### Adjusting the biaxial strain in the (0001) plane to set the maximum zone-centre phonon frequency without LO shift of HfSnSe4 (P-3m1)

This search aims to find the biaxial strain in the (0001) plane at which HfSnSe4 (P-3m1) attains a maximum zone-centre phonon frequency without LO shift of 243 cm⁻¹, to within 1 cm⁻¹, using rev-vdW-DF2 calculations in VASP 6.6.1. Only the settings -1, 0, +1 and +2 % were available for the calculations, and any answer must be drawn from them.

The first run, at 0 %, gives 253 cm⁻¹. The result lies above the target, and with only one run the direction is unknown, so a second run follows at -1 %, giving 257 cm⁻¹. A linear estimate from the last two runs points to about +2.5 %, so we run at +2 %, the closest available setting, and obtain 243 cm⁻¹. This lies within the tolerance, so the search ends here.